From a set of 14 crystals that contain oxygen, a crystal with a band gap of 0.855 eV is sought, with a tolerance of 0.100 eV. The band gap is computed for one candidate at a time using r2SCAN+D3(BJ) in VASP. Prior to these calculations, all structures were relaxed with r2SCAN.

The known values of mean atomic mass for the candidates are given below.

```json
[
  {"candidate": "MgZnGa2In2O8", "structure": "Pm", "mean atomic mass (u)": 42},
  {"candidate": "SrCaSn2O6", "structure": "Pmma", "mean atomic mass (u)": 46},
  {"candidate": "Cd2SnO4", "structure": "Imma", "mean atomic mass (u)": 58},
  {"candidate": "RbCdCO3F", "structure": "P-6m2", "mean atomic mass (u)": 40},
  {"candidate": "SrSnO3", "structure": "cubic perovskite", "mean atomic mass (u)": 51},
  {"candidate": "HgGeSnO", "structure": "R3m", "mean atomic mass (u)": 102},
  {"candidate": "HgGeO3", "structure": "R32", "mean atomic mass (u)": 64},
  {"candidate": "MgZn4O5", "structure": "R-3m", "mean atomic mass (u)": 37},
  {"candidate": "SrLaCuO4", "structure": "I4mm", "mean atomic mass (u)": 51},
  {"candidate": "BaO2", "structure": "I4/mmm", "mean atomic mass (u)": 56},
  {"candidate": "Si2GeSnO8", "structure": "P3", "mean atomic mass (u)": 31},
  {"candidate": "HgPbO3", "structure": "R32", "mean atomic mass (u)": 91},
  {"candidate": "Na4PbO3", "structure": "Cc", "mean atomic mass (u)": 43},
  {"candidate": "MgBe3O4", "structure": "I-42m", "mean atomic mass (u)": 14}
]
```

Previous calculations on crystals that contain oxygen show a tendency for the band gap to be smaller when the mean atomic mass is higher. This tendency informs the choice of the next candidate.

The search begins with SrCaSn2O6. Its band gap is calculated to be 2.684 eV. Being above the target, this result points to a crystal with a higher mean atomic mass. HgGeO3, whose mean atomic mass is 64 u, gives 0.000 eV. A straight line through the last two results places the target at a mean atomic mass of about 58 u. Of the remaining candidates, Cd2SnO4 comes closest, at 58 u, and gives 0.830 eV. This crystal is therefore the one sought, and the search ends after three runs.